For TiNiO3 (R-3), I'm looking for the thickness of a film with (0001) faces that gives an electron affinity of 1.701 eV ± 0.300 eV, using PBEsol+U in SIESTA 5.4.2. The crystal structures were relaxed with PBE beforehand. The runs are limited to the following settings: 4.6, 9.2, 13.8 and 18.4 Å.

First run at 9.2 Å: 3.064 eV.

The value is above the target, but one run says nothing about the slope. A second run at 13.8 Å gives 6.483 eV.

Wrong direction. Going to the other side, at 4.6 Å, gives 1.534 eV.

That is within the tolerance, so the search stops here.